Locating a crystal with a specified band gap among crystals of three elements

Among 10 crystals of three elements, we look for one whose band gap lies within 0.100 eV of 3.652 eV. The calculations use VASP 6.6.1 at the PBEsol level, one candidate at a time. Each candidate's formation energy has already been calculated. The values are summarised in the table below.

| candidate | formation energy (eV/atom) |
|---|---|
| PtIrSi2 (Pm) | −0.79 |
| Na3AsS4 (P-42_1c) | −0.77 |
| CoHO2 (Cmcm) | −1.13 |
| Zr2HfS6 (P-3m1) | −1.37 |
| Ta2AlCo (Pmmm) | −0.13 |
| KZnF3 (cubic perovskite) | −2.56 |
| Zn2Sn2C3 (R3m) | 0.88 |
| Ca2SiO4 (P2_1/c) | −3.16 |
| Cd7Se2S5 (R3m) | −0.60 |
| HfSiO4 (Pmn2_1) | −3.07 |

Earlier results for crystals of three elements show that those with a higher formation energy mostly have a smaller band gap, and this guides the choice of the next candidate.

The search starts with Ca2SiO4. Its band gap comes out at 4.769 eV. The result lies above the target. We therefore move to a higher formation energy and try KZnF3 (−2.56 eV/atom), which gives 3.623 eV. This is the crystal the search was looking for, so it ends here.